The target is a mean nearest-neighbour distance of 3.115 Å for Cs2Pb2Br3Cl3 (P-4m2), with a tolerance of 0.002 Å. The biaxial strain in the (001) plane is varied, and each setting is calculated with PBEsol in VASP. Only the values -1, 0, +1 and +2 % can be sampled in the calculations.

The search begins at 0 %, which gives 3.086 Å. The last value was too low. It is known that stretching a crystal usually moves its atoms apart. This points to +2 % as the next setting. The run gave 3.115 Å. The value is within the tolerance. No further runs are needed. The search took two runs.